**Choosing the strain along [0001] under uniaxial stress for a target transverse strain in Cu5AuSn6 (P-3m1)**

Our goal here: a transverse strain of -0.353 % for Cu5AuSn6 (P-3m1), within 0.040 %, by choosing the right strain along [0001] under uniaxial stress. All runs are done with PET-OMat-S in UPET 0.3.1. You can pick from -1.5, -0.75, +0.75 and +1.5 %, and no other settings are possible for the runs.

The first run, at -1.5 %, gives 0.444 %. A value that is too high has to be corrected, and because a crystal that is stretched in one direction usually shrinks across it, the correction means going to +0.75 %. That run gives -0.224 %. From the last two runs, a linear estimate puts the target at roughly +1.18 %. We run at +1.5 %, as close as we can get, and obtain -0.428 %. Here the search runs out of settings. -0.353 % lies between what +0.75 % and +1.5 % give, but both results are outside the tolerance. The nearer one comes from +1.5 %, with -0.428 %. A straight line between the two results suggests about +1.22 % as the setting that would reach the target.